We search 13 crystals that contain titanium for one with a formation energy of -1.57 eV/atom within 0.10 eV/atom, calculating formation energy with PBE in CP2K for one candidate at a time. The following table lists the known mean atomic mass of each candidate.

```json
[
  {"candidate": "ZrTi3O8", "structure": "P2", "mean atomic mass (u)": 30},
  {"candidate": "Ti4Ag3Ir", "structure": "P4/mmm", "mean atomic mass (u)": 88},
  {"candidate": "HfTiSiGe", "structure": "Pmm2", "mean atomic mass (u)": 82},
  {"candidate": "TiAlCoRh", "structure": "P4mm", "mean atomic mass (u)": 59},
  {"candidate": "TiGeO4", "structure": "Cmmm", "mean atomic mass (u)": 31},
  {"candidate": "Ti2V2Si3Sn", "structure": "Pm", "mean atomic mass (u)": 50},
  {"candidate": "TiMo2SnS8", "structure": "C2/m", "mean atomic mass (u)": 51},
  {"candidate": "Ti2W3", "structure": "Fmmm", "mean atomic mass (u)": 129},
  {"candidate": "TiNbRu2O8", "structure": "P2/m", "mean atomic mass (u)": 39},
  {"candidate": "TiGe2SnO6", "structure": "Pmm2", "mean atomic mass (u)": 41},
  {"candidate": "Ti3AlB", "structure": "Pm-3m", "mean atomic mass (u)": 36},
  {"candidate": "TiAlMo", "structure": "P3m1", "mean atomic mass (u)": 57},
  {"candidate": "Ba2ZrTiO6", "structure": "P4mm", "mean atomic mass (u)": 51}
]
```

For crystals that contain titanium, a higher formation energy is mostly found together with a higher mean atomic mass, according to earlier results. Candidates are chosen accordingly. The first calculation, for TiMo2SnS8, yields -0.68 eV/atom. Since the result is too high, the next candidate has a lower mean atomic mass. ZrTi3O8, with 30 u, gives -3.11 eV/atom. The last two points, taken as linear, give a mean atomic mass of about 43 u for the target. The nearest remaining candidate, TiGe2SnO6 with 41 u, gives -1.63 eV/atom. This crystal meets the criterion. The search ends after three runs.